To find a density of 4.45 g/cm³, within 0.30 g/cm³, among 15 crystals that contain silicon, we calculate the density of single candidates in turn, with r2SCAN in the unnamed plane-wave code.

Before any calculation, we already know the mean atomic mass of each candidate, as listed below.

| candidate | structure | mean atomic mass (u) |
|---|---|---|
| Zr4W3MoSi8 | Pm | 77.32 |
| Cu2HgSiTeSeS2 | Cm | 78.31 |
| V3MoSi2 | Fmm2 | 50.82 |
| Nb2Si | CdI2 type | 71.30 |
| SiGe2Sn | Pm | 73.01 |
| PdSiGe | I-4m2 | 69.05 |
| ZrNiSi4 | R-3m | 43.71 |
| SiSnC8 | Cm | 24.29 |
| Ta2Mo8Si3Ge3 | C2 | 89.48 |
| SrSi2 | CdI2 type | 47.93 |
| CoNi3Si4 | Pm | 43.42 |
| Ir2SiGe | Pmm2 | 121.29 |
| MgSiN2 | Pna2_1 | 20.10 |
| Co3Ir2Si10 | R-3m | 56.14 |
| TiSi2C3 | I-4m2 | 23.34 |

A useful guide comes from earlier results for crystals that contain silicon. Those with a higher mean atomic mass mostly have a higher density, so we pick candidates with this in mind.

1. Our first candidate, SiGe2Sn, has a density of 4.88 g/cm³.
2. This is too high, so we turn to a crystal with a lower mean atomic mass: PdSiGe, whose mean atomic mass is 69.05 u. It gives 6.72 g/cm³.
3. The value for PdSiGe lies further from the target, which the rule of thumb did not predict. So the mean atomic mass is not all that matters, and we go on. Since we are above the target, we choose a crystal with a lower mean atomic mass. ZrNiSi4, at 43.71 u, gives 4.65 g/cm³.

The search is finished, since this crystal comes close enough to 4.45 g/cm³. It took three runs.